Finding the pressure that gives ZrTiSn2O6 (P4/mmm) a chosen band gap

Our goal: tune the pressure until the band gap of ZrTiSn2O6 (P4/mmm) comes to 1.11 eV, to within 0.01 eV. Each run is a PBEsol calculation done in VASP 6.6.1. The settings we can run are 0, 4, 8 and 12 GPa, and those are the only ones available to us.

We begin at 4 GPa, which gives 1.08 eV. The result is too low, and we need a second point to know which way to move. At 12 GPa we get 1.01 eV. A straight line through the two most recent points crosses the target at about 0.6 GPa. Running at the nearest setting, 0 GPa, gives 1.11 eV. That falls within the tolerance, so we are done.